The goal is a density of 4.21 g/cm³, within 0.20 g/cm³, among 12 crystals of four elements. The candidates are calculated one by one with PBE+U in SIESTA 5.4.2. For guidance, the table below gives the known mean atomic mass of each candidate.

| candidate | structure | mean atomic mass (u) |
|---|---|---|
| VZn2AsO7 | C2/m | 34 |
| KNaNiF4 | I4mm | 28 |
| Ti2SnPb3O9 | Cmm2 | 65 |
| Ba6HfTiO10 | I-42m | 67 |
| Sr2ZrTiO6 | P4/mmm | 41 |
| Ba3Zr2SnO9 | Cmmm | 57 |
| ZrHf2TiO8 | P-42m | 52 |
| TiSnPb2O6 | Amm2 | 68 |
| HfTiPb2O6 | R3m | 74 |
| HfTi2Pb3O9 | Cmm2 | 69 |
| TaVCdO6 | P-1 | 49 |
| LiCoSeO | R3m | 40 |

Among crystals of four elements, a higher mean atomic mass has mostly gone together with a higher density in earlier results. We use this to choose the next candidate.

Starting with Ba3Zr2SnO9, the density is 6.29 g/cm³. Because the result is too high, we choose LiCoSeO next, whose mean atomic mass of 40 u is lower. Its value is 5.18 g/cm³. The target lies below this value. The next crystal should have a lower mean atomic mass, and VZn2AsO7, at 34 u, is chosen. Its result is 4.46 g/cm³. From a straight line through the previous two points, the target should correspond to a mean atomic mass near 32 u. KNaNiF4, with 28 u, is the closest candidate left and comes out at 3.17 g/cm³. The search is closed without a match. In the course of four runs, the computed results and the search rule together indicated that the crystal we want should have a mean atomic mass between 28 u and 34 u, yet none of the candidates still left to try has a mean atomic mass in that span. The closest we came was with VZn2AsO7, at 4.46 g/cm³.